The workflow calculates the mean nearest-neighbour distance of 10 crystals of space group R3m, one at a time. It stops when a result lies within 0.0400 Å of 2.9744 Å. The calculations use optB88-vdW in CP2K 2026.2. For all candidates, the mean atomic mass is known in advance. It is listed in the following table.

```
candidate	mean atomic mass (u)
ZrPbS3	78.92
ZnCdSe2	83.93
In2SbAs	106.58
NaGaTe2	86.98
NaLiBrCl	36.32
GaBSbN	54.08
BiSbTeSe2	123.26
NaYI2F2	67.28
GeSb2Te4	118.08
Al2PN	24.74
```

Earlier results cover crystals of space group R3m. They show that a higher mean atomic mass mostly comes with a larger mean nearest-neighbour distance. The workflow uses this to pick candidates.

Candidate one is ZnCdSe2. It yields 2.5426 Å. This result is too low. The next candidate therefore has a higher mean atomic mass. It is BiSbTeSe2, with a mean atomic mass of 123.26 u. Its result is 2.9725 Å. This crystal meets the tolerance. The search among candidates is complete.